Calculations with PBE+D3(BJ), done in VASP, are used to find the biaxial strain in the (0001) plane at which the maximum zone-centre phonon frequency without LO shift of PbI2 (CdI2 type) comes to 115.4 cm⁻¹, within a tolerance of 0.5 cm⁻¹. For reference, the available settings are -3.6, -2.4, -1.2 and 0 %, and no others.

The first run, at 0 %, gives 111.5 cm⁻¹.

Since the first run already used the outermost setting and fell short, only one side of the range is left to try. With -1.2 %, the value comes out at 115.2 cm⁻¹. This lies within the tolerance, so the search ends after two runs.